The task is to find which of 9 crystals that contain nickel has a maximum zone-centre phonon frequency without LO shift of 356 cm⁻¹, within 3 cm⁻¹. Single-candidate runs with SevenNet-l3i5 in SevenNet are used.

Table: mean nearest-neighbour distance of the candidates, from earlier calculations.

| candidate | structure | mean nearest-neighbour distance (Å) |
|---|---|---|
| Fe2CoNi | P2/m | 2.5064 |
| Al8CoNi3 | P4/mmm | 2.4392 |
| Co2Ni2Si3Ge | Pm | 2.2990 |
| Ni3Si | Cu3Au type | 2.4726 |
| Fe3CoNi5Pt3 | Pmm2 | 2.5098 |
| MnFe2Ni9 | P-3m1 | 2.4743 |
| Mn6FeNi | Pm-3 | 2.2789 |
| Ni2Pt2SiGe | P3m1 | 2.3788 |
| CoNiCuPt | Pmmm | 2.5766 |

For crystals that contain nickel, earlier results indicate that the maximum zone-centre phonon frequency without LO shift is mostly lower when the mean nearest-neighbour distance is larger. This is used to select candidates.

Run 1: Al8CoNi3, maximum zone-centre phonon frequency without LO shift 333 cm⁻¹. The result is too low. Ni2Pt2SiGe, with a smaller mean nearest-neighbour distance of 2.3788 Å, follows and gives 354 cm⁻¹. This is within the tolerance of the target, so this crystal is the one sought.